Aim: find the share of Sb replaced by As at which the mean nearest-neighbour distance of AlGa2InSb4 (Cm) reaches 2.567 Å, within 0.010 Å. Calculations with PBE in GPAW answer this. The choice of setting is limited to 0, 25, 50, 75 and 100 %.

The first run, at 100 %, gives 2.504 Å. Run 1 was at an end of the available range. The value was too low. The search continues on the one remaining side. Setting 75 % gives 2.531 Å.

A straight line through the last two runs reaches the target at about 42 %. The nearest available setting is 50 %. It gives 2.568 Å. This lies within the tolerance. The search is complete after three runs.